The task was to find, among 13 crystals of three elements, one whose formation energy was −1.10 eV/atom within 0.07 eV/atom. Candidates were calculated one at a time with PBEsol in Quantum ESPRESSO. Below is the mean atomic mass of each candidate, which was known before the search.

| candidate | mean atomic mass (u) |
|---|---|
| ZrHfN2 (Fdd2) | 74.4 |
| ScIn5N6 (Cm) | 58.6 |
| NiCu2Pt (R-3m) | 95.2 |
| TiPN3 (Amm2) | 24.2 |
| LiTaS3 (Amm2) | 56.8 |
| TiAlFe2 (Heusler) | 46.6 |
| YScN2 (C2/m) | 40.5 |
| Na3LiTe2 (Pn-3m) | 55.2 |
| PdPtS2 (I4_122) | 91.4 |
| Zr3HfSe8 (C2/m) | 90.3 |
| AlInO3 (P6_3/mmc) | 38.0 |
| Ga2In3P5 (Imm2) | 63.9 |
| NaTcO4 (I4_1/a) | 30.7 |

Among crystals of three elements, earlier results had shown that the formation energy was mostly higher where the mean atomic mass was higher. We used this to pick candidates.

For the first candidate, AlInO3, the formation energy came out as −2.36 eV/atom. To bring the value up, we picked ZrHfN2, with a higher mean atomic mass of 74.4 u, and obtained −1.93 eV/atom. The result was below the target, so NiCu2Pt came next, at a higher mean atomic mass of 95.2 u. It gave −0.02 eV/atom. A straight line through the last two results put the target at a mean atomic mass of about 83.4 u. Of those left, Zr3HfSe8 came nearest, at 90.3 u, and gave −1.09 eV/atom. This was the crystal the search had been looking for, found after four runs.